Task: find the share of Sr replaced by Pb at which the volume per atom of Sr3MgNb2O9 (P-3m1) reached 13.43 Å³, within 0.02 Å³. Calculations were run with PBE in the unnamed plane-wave code. Only the settings 0, 33.3, 66.7 and 100 % were available for runs.

The series began at 100 %, with a result of 13.52 Å³.

The first run had used a setting at one end of the range, and its result was too high. Only settings on one side were left, so 33.3 % came next. It gave 13.25 Å³.

Fitting a straight line to the last two runs gave about 78 %. The closest setting on hand, 66.7 %, was run next and gave 13.42 Å³.

This result was close enough to the target of 13.43 Å³, within the tolerance, and the search was finished.

The runs were as follows, in the order they were done.

| share replaced (%) | volume per atom (Å³) |
|---|---|
| 100 | 13.52 |
| 33.3 | 13.25 |
| 66.7 | 13.42 |